The lattice parameter a of SnPb6S7 (R-3m) is to reach 4.2149 Å within 0.0050 Å. The pressure needed is found by calculations with PBE in SIESTA 5.4.2. Only the settings 0, 1.5, 3 and 4.5 GPa are available for runs.

First run at 4.5 GPa gives 4.1524 Å. It is known that pressure usually shortens the lattice parameters. With the value too low, this favours 3 GPa, which gives 4.1812 Å.

A straight line through the last two runs reaches the target at about 1.2 GPa. The nearest available setting, 1.5 GPa, gives 4.2144 Å. The search is complete after three runs, as this result lies within tolerance.